# Matching a set volume per atom across crystals that contain antimony

Among 12 crystals that contain antimony, one with a volume per atom of 33.05 Å³ is sought. The tolerance is 0.60 Å³. Calculations run one by one with the unnamed code and PBE. The following table lists each candidate with its mean atomic mass.

\begin{tabular}{lrr}
\hline
candidate & structure & mean atomic mass (u) \\
\hline
NaSbTeS & Pmm2 & 76 \\
Al2Ga8Sb6As3P & P1 & 80 \\
NbFeSb & half-Heusler & 90 \\
ScGaInSb3 & I4mm & 99 \\
Al2Ga3Sb2As3 & R3m & 73 \\
Al4SbAsP2 & R3m & 46 \\
In5BiSb4 & I-4m2 & 127 \\
GaFeSb2O6 & R3 & 47 \\
GaBSbAs & P3m1 & 69 \\
AlGaInBSb4 & Cm & 89 \\
BaCaSb4 & Pm & 111 \\
GaIn2BSb4 & Pm & 100 \\
\hline
\end{tabular}

The choice of candidate follows a rule for crystals that contain antimony. In earlier results, a higher mean atomic mass mostly came with a larger volume per atom.

The first candidate is Al2Ga8Sb6As3P. Its volume per atom comes out as 26.96 Å³.

A result that is too low calls for a higher mean atomic mass. The candidate ScGaInSb3 has 99 u. It yields 27.44 Å³.

The target is higher. Hence In5BiSb4 is tried, whose mean atomic mass is higher at 127 u. Its value is 37.23 Å³.

If the last two results are joined by a straight line, the target corresponds to a mean atomic mass of roughly 115 u. Among those not yet calculated, BaCaSb4 (111 u) is nearest, and the result is 32.64 Å³.

This result meets the target of 33.05 Å³. The search ends with this crystal.